At what biaxial strain in the (111) plane does the strain normal to the plane of AlFe2O4 (spinel) reach 1.544 %, to within 0.100 %? This is answered with a series of PBEsol calculations in VASP. The workflow supports runs at the following settings only: -1.5, -0.75, +0.75 and +1.5 %.

A first calculation at +0.75 % returns −0.742 %. Because a crystal that is stretched in a plane usually gets thinner across it and the current value is too low, the workflow selects −0.75 % as the next setting. It returns 0.759 %. The last two runs, joined by a straight line, point to about −1.53 %. Running at the nearest available setting, −1.5 %, gives 1.512 %. The result is close enough to 1.544 %, and the search stops here after three runs.